Here the goal is a density of 3.736 g/cm³ for RbFeF4 (P4/mmm), within 0.008 g/cm³, and the setting to vary is biaxial strain in the (001) plane. All runs use r2SCAN in the unnamed plane-wave code. Settings other than 0, +1, +2 and +3 % could not be run, so only those values are covered.

I began at +1 % and got 3.679 g/cm³. The value so far is too low. Since stretching a crystal usually lowers its density, the next setting to try is 0 %, which gave 3.734 g/cm³. Close enough: the result is within tolerance, and two runs were needed in total.